The aim is to find the pressure at which the volume per atom of CaZrPd2Pb (Cmmm) reaches 19.956 Å³, within 0.030 Å³. This is determined by calculations with PET-OMAD-S in UPET. Runs can be performed at 0, 1, 2 and 3 GPa, and at no other setting.

A first calculation at 0 GPa gives 20.615 Å³. It is known that pressure lowers the volume per atom. As the value was too high, the search moved to 1 GPa, and the result was 20.377 Å³. The linear estimate from the last two runs is about 2.8 GPa. The run is made at 3 GPa, the nearest available setting, and gives 19.941 Å³. This is within the tolerance, and the search was stopped after three runs.

The runs described above are given in the table below in chronological order.

| pressure (GPa) | volume per atom (Å³) |
|---|---|
| 0 | 20.615 |
| 1 | 20.377 |
| 3 | 19.941 |